**Control of the change in volume per atom of ZrB2 (P6/mmm) by way of the pressure**

The task is to determine the pressure that brings the change in volume per atom of ZrB2 (P6/mmm) to -3.608 % ± 0.100 %, by calculations with PBEsol in Quantum ESPRESSO. Runs can be performed at 2.5, 5, 7.5 and 10 GPa and at no other settings.

At 2.5 GPa, the starting point, the result is -0.978 %. A value too high at the extreme setting leaves settings on one side only. Of these, 5 GPa comes next. Its result is -1.911 %. The last two runs, joined by a straight line, meet the target near 9.5 GPa. Of the available settings, 10 GPa is closest. It gives -3.657 %. This meets the tolerance. The search is complete.